Which of 13 arsenic-doped crystals has a substitution energy of 7.1 eV, within 0.2 eV? The substitution energy is calculated with SevenNet-l3i5 in SevenNet, one candidate at a time.

Before starting, look at the change in volume per atom of the candidates, which earlier calculations provide:

| candidate | crystal structure | defect | change in volume (%) |
|---|---|---|---|
| ZrZnP | P-62m | As-doped, cell of 27 atoms | 1.32 |
| Mg4Se3S | Pm | As-doped, cell of 32 atoms | 0.99 |
| MnS | R-3m | As-doped, cell of 28 atoms | −0.52 |
| Ba3Ti2TaO9 | P-3m1 | As-doped, cell of 30 atoms | 6.73 |
| MgCu2O3 | Pmmn | As-doped, cell of 48 atoms | 3.03 |
| Ga2TeS2 | I4_1md | As-doped, cell of 30 atoms | −0.65 |
| AlIn5N6 | P3m1 | As-doped, cell of 36 atoms | 3.55 |
| SiC3 | P3m1 | As-doped, cell of 36 atoms | 0.98 |
| Si5Ge2 | R3m | As-doped, cell of 42 atoms | 0.36 |
| SnGeSiC | P3m1 | As-doped, cell of 36 atoms | −0.55 |
| LaCO | C2/m | As-doped, cell of 24 atoms | 4.03 |
| Si7Ge | R3 | As-doped, −1.5% biaxial strain in the (0001) plane, cell of 32 atoms | 0.31 |
| In2Si2O7 | Fd-3m | As-doped, cell of 44 atoms | 4.73 |

Among arsenic-doped crystals, earlier results show that a larger change in volume per atom mostly goes with a higher substitution energy. We use this to choose the next candidate. Starting with As-doped Mg4Se3S, the result is 2.2 eV. With the value below the target, As-doped In2Si2O7 is chosen for its larger change in volume per atom of 4.73 %. It yields 7.1 eV. The search among the candidates therefore ends with this crystal, whose result lies within the tolerance.